## Target mean nearest-neighbour distance for Zn2PBr (R3m): a search over the biaxial strain in the (0001) plane

I looked for the biaxial strain in the (0001) plane at which the mean nearest-neighbour distance of Zn2PBr (R3m) reaches 2.361 Å, within 0.001 Å, by calculating it with PBE+D3(BJ) in GPAW. Only -1, 0, +1 and +2 % can be used as settings.

A first run at +2 % results in 2.378 Å. I found the value to be too high. As stretching a crystal usually moves its atoms apart, the next setting to try was +1 %, and it gave 2.369 Å. Drawing a straight line through the two most recent results puts the target at roughly +0.1 %. The nearest setting I can use is 0 %. It gives 2.361 Å. The value is within the tolerance, so the search was complete after three runs.